The share of Pd replaced by In is sought at which the distance to the site's neighbours of SrPd2As2 (P4/mmm) comes to 2.756 Å, to within 0.002 Å. Runs use PET-OMat-S with UPET. The answer is limited to the computed settings, which are 0, 8.33, 12.5 and 25 %.

At 0 %, the starting point, the result is 2.594 Å.

Because the first run, at the end of the range, gave too low a value, all remaining candidates lie on one side. The next is 8.33 %, with a result of 2.757 Å. With this run the target of 2.756 Å is reached within the tolerance, after two runs in all.